### Finding the share of Se replaced by Te that gives PbSe (rock salt) the wanted mean nearest-neighbour distance

Which share of Se replaced by Te gives PbSe (rock salt) a mean nearest-neighbour distance of 3.16 Å, within 0.01 Å? Calculations with LDA in VASP 6.6.1 settle this. We can run the calculations only at 0, 25, 50, 75 and 100 %.

Starting at 0 %, we obtain 3.03 Å. We begin at the edge of the range and get a value that is too low. This leaves one direction open, so we continue with 50 % and obtain 3.11 Å. Fitting a straight line to the last two runs puts the target near 81 %. We take 75 %, the closest setting, which yields 3.16 Å. That is within the tolerance, so no further runs are needed.